**Screening crystals of four elements by minimum direct gap**

We search 13 crystals of four elements for a minimum direct gap of 2.26 eV, with a tolerance of 0.10 eV, calculating one candidate at a time with PBE in CP2K. Earlier calculations give the formation energy of each candidate, as listed in the table below.

```
candidate,structure,formation energy (eV/atom)
Zr3Hf3Ti2O16,C2,-3.365
Ba2HfTiO6,Pmm2,-3.263
LaYSc2O6,R32,-3.462
BaTi2PbO6,Pmm2,-2.699
Ge8Te3Se3S2,Pmm2,-0.161
Zn3PbTe2Se2,R3m,-0.358
Zr2HfTiO8,P-42m,-3.350
Zr2HfSnO8,I-42m,-2.939
TaSi2AsO8,I-4m2,-2.226
LiCuBrCl,R3m,-1.076
Na3YMgSe4,P-43m,-1.116
Sc2Al3InN6,C2/m,-1.020
Zr2HfTiO8,I-4,-3.356
```

To guide the choice, we rely on earlier results for crystals of four elements: where the formation energy is higher, the minimum direct gap is mostly smaller.

1. We start with LiCuBrCl. Its minimum direct gap is calculated to be 1.13 eV.
2. The result is below the target, so we move to a crystal with a lower formation energy. We choose TaSi2AsO8 (-2.226 eV/atom), which gives 2.30 eV.

The target of 2.26 eV is met within the tolerance, so this is the crystal we wanted.